**Locating a crystal of a given volume per atom among crystals of space group C2/m**

We ask which of 11 crystals of space group C2/m has a volume per atom of 18.835 Å³, within 0.500 Å³, and calculate the volume per atom one candidate at a time with r2SCAN+rVV10 in the unnamed code. The known mean atomic mass of all candidates appears in the table below.

| candidate | mean atomic mass (u) |
|---|---|
| TiMoS4 | 45 |
| Bi4Sb2Te8S | 142 |
| Sc4BN5 | 26 |
| TaMo2S6 | 63 |
| Mg4Zn2CdO7 | 32 |
| ZrTi5N6 | 35 |
| ZrPtS4 | 69 |
| Lu2Si2O7 | 47 |
| HfTiO4 | 48 |
| AlWO4 | 46 |
| PtSnSe2S2 | 89 |

Earlier results for crystals of space group C2/m show that those with a higher mean atomic mass mostly have a larger volume per atom. This guides the choice of candidates.

1. We begin with Bi4Sb2Te8S, which gives 33.273 Å³.
2. Too high. The next candidate, ZrPtS4, has a lower mean atomic mass (69 u) and yields 21.072 Å³.
3. A linear estimate from the last two results suggests a mean atomic mass of about 56 u. Among those left, TaMo2S6 is nearest, at 63 u. Its result is 19.010 Å³.

That matches the target of 18.835 Å³, and the search stops after three runs.